The question here is which biaxial strain in the (001) plane gives Se2S (C2) a minimum direct gap of 0.695 eV, to within 0.010 eV. Calculations with PBE+D3(BJ), run in SIESTA 5.4.2, are used to answer it. The possible settings for a run are limited to -3, -2, -1 and 0 %, so the answer has to be found among these values.

At 0 %, the starting point, the calculation gives 0.795 eV. The value obtained at the extreme setting used first is too high. This leaves only the settings on one side to be examined, beginning with -2 %, for which the calculation gives 0.603 eV.

Assuming a straight-line dependence through the last two runs, the target would be met at about -1.0 %. At -1 %, the nearest available setting, the result is 0.698 eV. This value satisfies the tolerance, so the protocol stops at this point.